Here the task was to find, among 10 crystals with the fcc structure, a crystal with a density of states at the Fermi level of 0.735 states/eV per atom (tolerance 0.030 states/eV per atom). We worked through them one by one with PBE calculations in Quantum ESPRESSO.

From earlier calculations we already had the mean nearest-neighbour distance of each candidate, listed below.

```json
[
  {"candidate": "Bi", "mean nearest-neighbour distance (Å)": 3.5604},
  {"candidate": "Pb", "mean nearest-neighbour distance (Å)": 3.5642},
  {"candidate": "Ru", "mean nearest-neighbour distance (Å)": 2.6927},
  {"candidate": "Rh", "mean nearest-neighbour distance (Å)": 2.7098},
  {"candidate": "Co", "mean nearest-neighbour distance (Å)": 2.4881},
  {"candidate": "Sb", "mean nearest-neighbour distance (Å)": 3.3894},
  {"candidate": "Pd", "mean nearest-neighbour distance (Å)": 2.7916},
  {"candidate": "Ag", "mean nearest-neighbour distance (Å)": 2.9333},
  {"candidate": "Ge", "mean nearest-neighbour distance (Å)": 3.0316},
  {"candidate": "Mo", "mean nearest-neighbour distance (Å)": 2.8289}
]
```

We relied on a trend from earlier results for crystals with the fcc structure: a larger mean nearest-neighbour distance mostly came with a lower density of states at the Fermi level. We started with Pd, which gave 2.625 states/eV per atom. With the result above the target, we chose Pb, which had a larger mean nearest-neighbour distance at 3.5642 Å, and got 0.526 states/eV per atom. From the last two results, a straight line gave about 3.4873 Å as the mean nearest-neighbour distance to aim for. Among the remaining crystals Bi was closest, at 3.5604 Å, and it gave 0.722 states/eV per atom. This was the crystal we wanted, so we stopped there.